The aim is to find the share of Sn replaced by Ti for which SnS2 (CdI2 type) has a lattice parameter c of 5.6419 Å, with a tolerance of 0.0100 Å. Each run is a calculation with rev-vdW-DF2 in VASP 6.6.1. Calculations are available only at the following settings: 0, 33.3, 66.7 and 100 %.

Starting at 66.7 %, we obtain 5.6948 Å. That is too high, and one run alone does not show which way to go, so a second run is made at 0 %. It gives 5.8622 Å. From a linear estimate based on the last two runs, the target should lie at about 88 %. Running at 100 %, the closest available setting, gives 5.6469 Å. This meets the target within the tolerance. In total the search took three runs.

The following table gathers the runs discussed above and keeps the order in which they were made.

\begin{tabular}{lr}
\hline
share replaced (\%) & c (Å) \\
\hline
66.7 & 5.6948 \\
0 & 5.8622 \\
100 & 5.6469 \\
\hline
\end{tabular}